### Point defects in crystals that contain nitrogen: search by defect formation energy

Target: a defect formation energy of 2.6 eV ± 0.2 eV, among 13 point defects in crystals that contain nitrogen. Each defect formation energy is calculated individually with SevenNet-0 in SevenNet 0.13.0. Previous calculations provide the outward shift of the neighbours of every candidate, as listed below.

```
candidate      crystal structure                                                              defect  mean outward shift of neighbours (Å)
Sc6ZnGeN8                  P-42m                   Zn-on-Sc antisite (site 3 of 3), cell of 32 atoms                                  0.00
AlBN2                      P-4m2                                        Al vacancy, cell of 63 atoms                                  0.11
Sc8Al2GaInN12                P-1                          Sc vacancy (site 1 of 4), cell of 23 atoms                                  0.13
ScInN2                      R-3m                                        Sc vacancy, cell of 27 atoms                                  0.17
TiN                         Immm  N vacancy, +1% biaxial strain in the (110) plane, cell of 31 atoms                                  0.09
Ta2Mo2CN3                   P3m1                          Mo vacancy (next to 6 N), cell of 31 atoms                                  0.04
Ti4CN3                      R-3m                           N vacancy (site 1 of 2), cell of 31 atoms                                  0.06
Zr3Hf2CN4                    R3m                          Zr vacancy (site 1 of 3), cell of 29 atoms                                  0.10
HfNbCN                      P3m1                                         N vacancy, cell of 35 atoms                                  0.03
Zr5CN4                      C2/m                          Zr vacancy (next to 6 N), cell of 29 atoms                                  0.14
AlFe3N4                      R3m                          Fe vacancy (site 1 of 3), cell of 31 atoms                                  0.06
Nb2V2CN3                    Imm2                                  Nb-on-V antisite, cell of 32 atoms                                  0.06
NbMoN2                     P-6m2                                 Mo-on-Nb antisite, cell of 48 atoms                                  0.00
```

The choice of candidate follows a trend seen in earlier results for point defects in crystals that contain nitrogen: a larger outward shift of the neighbours mostly comes with a higher defect formation energy. The search begins with the Mo vacancy in Ta2Mo2CN3, whose defect formation energy is 0.9 eV. Below the target, so the search turns to a larger outward shift of the neighbours. The N vacancy in Ti4CN3, at 0.06 Å, yields 2.8 eV. This crystal meets the target of 2.6 eV within tolerance, so the search stops.